The aim is to find which of 9 crystals of space group R3m has a maximum zone-centre phonon frequency without LO shift of 596 cm⁻¹ within 10 cm⁻¹. Calculations with SevenNet-0 in SevenNet treat the candidates one after the other. The candidates and their known mean atomic mass are as follows.

| candidate | mean atomic mass (u) |
|---|---|
| AlInSbAs | 84.62 |
| AlB4N5 | 14.03 |
| InGaZnO4 | 44.85 |
| ZnGeAsP | 60.98 |
| Ga5SbAs4 | 77.01 |
| BaZrO2 | 65.14 |
| AlInBiSb | 118.14 |
| Zn3Sn2O5 | 51.36 |
| Si2Sn2Pb | 100.16 |

The choice of candidates follows a trend seen in earlier results for crystals of space group R3m. In these, a higher mean atomic mass usually comes with a lower maximum zone-centre phonon frequency without LO shift.

The first candidate is ZnGeAsP, whose maximum zone-centre phonon frequency without LO shift comes out at 302 cm⁻¹. The value falls short of the target. We therefore choose InGaZnO4, whose mean atomic mass is lower at 44.85 u, and obtain 593 cm⁻¹. The value matches the target of 596 cm⁻¹ within the tolerance, so this crystal ends the search after two runs.